We want to find, among 12 crystals of space group P2/m, a crystal with an effective hole mass of 1.6 mₑ, allowing 0.1 mₑ either way. The effective hole mass is calculated one candidate after another with rev-vdW-DF2 in VASP. The band gap of every candidate is already known from earlier calculations, and the values are collected in the following table.

| candidate | band gap (eV) |
|---|---|
| BiSbTeSe2 | 0.327 |
| LaScO3 | 2.784 |
| CaZnBr4 | 2.751 |
| GeSn3S8 | 0.831 |
| ZrPtS4 | 0.588 |
| PtSnS4 | 0.783 |
| MgZnI4 | 1.882 |
| HfPt2SnS8 | 0.704 |
| ScSbTeSe2 | 0.320 |
| CdPbBr4 | 2.565 |
| Sn2Se3S | 0.478 |
| GeBiSbTe4 | 0.370 |

For crystals of space group P2/m, earlier results indicate that band gap and effective hole mass mostly rise together: those with a larger band gap tend to have a larger effective hole mass. We let this steer the search. Beginning with PtSnS4, we find 0.5 mₑ. Since the result is too low, we choose CaZnBr4, whose band gap of 2.751 eV is larger. The calculation gives 0.9 mₑ. We are below the target and therefore move to a larger band gap. For LaScO3, at 2.784 eV, we find 1.6 mₑ. This crystal is therefore the one we were looking for.